Finding the pressure that gives Si7Ge8C (Cm) the wanted density

The question here is what pressure brings the density of Si7Ge8C (Cm) to 4.26 g/cm³, to within 0.01 g/cm³. Calculations with PBE in CP2K 2026.2 answer it. The runs are limited to the following settings: 0, 2, 4 and 6 GPa.

Starting point 0 GPa, result 3.99 g/cm³. Pressure raises the density. Given that the value is too low, 4 GPa is the sensible next setting, and it gives 4.18 g/cm³.

A linear estimate gives about 5.7 GPa. The closest available setting is 6 GPa, with 4.26 g/cm³. That meets the target of 4.26 g/cm³ within the tolerance. The search is finished.